We sought to identify which of 15 crystals of space group R3 that contain oxygen has a longitudinal speed of sound of 5.6 km/s, to within 0.1 km/s, by calculating the longitudinal speed of sound of one candidate at a time with PBEsol in the unnamed code.

The mean atomic mass of every candidate is known in advance and is given in the following table.

```
candidate    mean atomic mass (u)
MgHf2ZnO6                      54
Lu2MgHfO6                      65
NaLiNb2O6                      31
Zn4Si3GeO12                    31
BaScAlB2O7                     29
YAlIn2O6                       44
GdGa3O6                        46
LuY3O6                         54
AlGa2InO6                      38
ScAl3O6                        22
Lu3YO6                         71
Sc3InO6                        35
Y3InO6                         48
Li7TaO6                        23
MgZn3Cd2O6                     45
```

The selection relied on a trend seen in earlier results for crystals of space group R3 that contain oxygen, in which a higher mean atomic mass usually accompanies a lower longitudinal speed of sound. The initial candidate was Li7TaO6, whose longitudinal speed of sound came out at 6.5 km/s. The result lies above the target. The next candidate, Sc3InO6, has a higher mean atomic mass (35 u) and gave 7.6 km/s. Against expectation, Sc3InO6 took the value further from the target. The mean atomic mass therefore does not determine the outcome on its own, and the search proceeded. With the result above the target, the search moved to MgHf2ZnO6, whose mean atomic mass is higher at 54 u, and obtained 5.6 km/s. As the value lies within the tolerance, this is the crystal sought, found after three runs.